For AlGa3O6 (Cm), we vary the biaxial strain in the (001) plane and calculate the strain normal to the plane with PBEsol in VASP until it meets −0.9 %, within 0.1 %. We can run calculations only at -1.6, -0.8, +0.8 and +1.6 %.

A first run at −1.6 % returns 1.1 %. The value so far is too high. Since a crystal that is stretched in a plane usually gets thinner across it, the search moves to −0.8 %, which gives 0.5 %. The last two runs, joined by a straight line, point to roughly +1.07 %. At +0.8 %, the nearest available setting, the result is −0.5 %. A straight line through the last two runs reaches the target at about +1.44 %. The nearest available setting is +1.6 %, which gives −0.9 %. With the result inside the tolerance around the target of −0.9 %, the search finishes after four runs.